I search for the biaxial strain in its plane at which the film height of GeBi2Te2S2 (single layer) comes to 10.34 Å, accepting a deviation of 0.01 Å. Each run is a PBEsol calculation in VASP. The settings available to me are 0, +0.5, +1 and +1.5 %, and nothing in between.

Starting at 0 %, I get 10.45 Å.

Starting from the extreme setting gave a value that is too high, so I move inward to +1 %. The result is 10.34 Å. I am now within the tolerance of the target and stop after two runs.